## Tuning the density of LiAlSi (half-Heusler) by pressure

We want the pressure at which LiAlSi (half-Heusler) has a density of 2.172 g/cm³, to within 0.010 g/cm³. The runs below use PBEsol in SIESTA 5.4.2. Keep in mind that the calculations are available at 0, 2.5, 5, 7.5 and 10 GPa and at no other settings.

Starting at 0 GPa, we obtain 1.978 g/cm³. The current value is too low, and pressure raises the density. This points to 5 GPa as the next setting. The run gives 2.115 g/cm³. A straight line through the last two runs reaches the target at about 7.1 GPa. The nearest available setting is 7.5 GPa, which gives 2.175 g/cm³. That result is close enough to the target, and the search ends.